Our question is simple to state: what pressure brings the lattice parameter a of NaInGeS4 (P6_3) to 6.31 Å, to within 0.02 Å? Calculations with PBE in GPAW 26.7.0 will tell us. Runs are available at 0, 2, 4 and 8 GPa and at no other settings.

We start at 4 GPa and get 6.22 Å.

A value that is too low can be corrected with some basic physics: pressure usually shortens the lattice parameters. So we move to 2 GPa. This gives 6.30 Å.

This lies within the tolerance, so we are done.